For B2PN (P-4m2), we looked for the strain along [001] under uniaxial stress at which the volume per atom was 8.558 Å³, give or take 0.005 Å³. We ran PBEsol in Quantum ESPRESSO at one setting after another. We restricted ourselves to -1, -0.5, 0, +0.5 and +1 %, because no calculations could be carried out at any other setting.

At 0 %, the first calculation gave 8.608 Å³. At this point the value was too high. We knew that stretching a crystal usually gives it more volume, so we chose -0.5 % as the next setting, on the side that this pointed to. It gave 8.583 Å³. A straight line through the last two runs reached the target at about -1.00 %. The nearest setting available was -1 %, which gave 8.559 Å³. Since this was close enough to the target of 8.558 Å³, no further runs were needed.